For ZrSn2S6 (C2/m), we want to find the biaxial strain in the (001) plane at which the band gap comes to 0.64 eV, within 0.01 eV. We answer this with calculations using LDA in VASP 6.6.1. The atomic positions and cell shapes come from an earlier relaxation with r2SCAN+D3(BJ). We cannot choose any setting we like here. The only ones we can run are -2.25, -1.5, -0.75 and 0 %.

The first run, at 0 %, gives 0.50 eV. With −0.75 %, the next run gives 0.57 eV. We chose this setting because the first run, made at one end of the range, gave a value that was too low, which leaves only the settings on one side.

If we draw a straight line through the last two results, it meets the target at roughly −1.50 %. We take the closest available setting, −1.5 %, and get 0.64 eV. This is within the tolerance, so we stop. In total the search needed three runs.